At which biaxial strain in its plane does the minimum direct gap of GeS (single layer) reach 2.988 eV, within 0.030 eV? Calculations with GLLB-SC in GPAW answer this. The crystal structures were relaxed beforehand with r2SCAN. The available settings are limited to -2.4, -1.2, 0, +1.2 and +2.4 %.

At 0 %, the first result is 3.092 eV. The value is above the target. To find the direction, a second run is made at +2.4 %, giving 3.333 eV.

By a straight line through the two latest values, the target lies at about -1.0 %. At -1.2 %, the nearest setting, the result is 2.968 eV. This meets the target of 2.988 eV within the tolerance, and the search stops after three runs.

Below, each run appears in the order in which it was made.

| strain (%) | minimum direct gap (eV) |
|---|---|
| 0 | 3.092 |
| 2.4 | 3.333 |
| -1.2 | 2.968 |